### Search of single layers for a given electron affinity

This search looks for a crystal among 13 single layers whose electron affinity comes to 4.269 eV, to within 0.050 eV. Each is calculated in turn with vdW-DF-C09 in SIESTA. The crystal structures used here had been relaxed with PBE+D3(BJ). For each candidate, band gap is already known from earlier calculations:

\begin{tabular}{lr}
\hline
candidate & band gap (eV) \\
\hline
HfNCl & 2.246 \\
Mo2SeS3 & 1.719 \\
MnReS4 & 0.997 \\
Zr2Hf3S10 & 1.037 \\
MgZnI4 & 2.172 \\
HfSnSe4 & 0.624 \\
MnBi2Te4 & 0.702 \\
Al2Cu2Bi2S3Cl8 & 1.440 \\
Bi2Te3 & 1.125 \\
NiPtO4 & 0.596 \\
CdGeI4 & 1.974 \\
WMoSe4 & 1.601 \\
WMoS4 & 1.829 \\
\hline
\end{tabular}

Earlier results on single layers show a trend: where band gap is larger, electron affinity is mostly smaller. Candidates are chosen with this in mind.

Run 1, WMoS4: 4.079 eV.

The result is below target, so Mo2SeS3, with a smaller band gap of 1.719 eV, is next. It gives 4.221 eV.

That matches the target of 4.269 eV, so this crystal is the answer. Search closed after two runs.